## Looking for the pressure that gives ScZnTlC2 (P-4m2) the wanted lattice parameter a

Task: tune the pressure until ScZnTlC2 (P-4m2) has a lattice parameter a of 3.72 Å, within 0.01 Å. All runs are PBE in ABINIT 10.8.3. The available settings are limited to 0, 5, 10, 15 and 20 GPa, and the answer must be sought among these.

The first run, at 0 GPa, gives 3.94 Å.

5 GPa is the next setting to try, since the current value is too high and pressure usually shortens the lattice parameters. It comes out at 3.84 Å.

A straight line through the last two runs hits the target at about 11.0 GPa. The nearest available setting is 10 GPa, which gives 3.78 Å.

The linear estimate says about 15.0 GPa. We ran the nearest available setting, 15 GPa, and got 3.72 Å.

This falls within the tolerance of the target, and the search ends after four runs.